In this example, runs with BEEF-vdW in VASP are made at different settings of pressure until the mean nearest-neighbour distance of RhSn (P2_13) lies within 0.001 Å of 2.714 Å. For this question, the available settings are 0, 1.5, 3 and 4.5 GPa only.

The first run, at 0 GPa, gives 2.732 Å.
So far the value is too high. It is known that pressure usually brings the atoms closer together. The search therefore moves to 3 GPa, with the result 2.719 Å.
A linear estimate gives about 4.2 GPa. The next run uses the nearest available setting, 4.5 GPa, and yields 2.713 Å.
The run at 4.5 GPa gives 2.713 Å, close enough to 2.714 Å. The search ends here after three runs.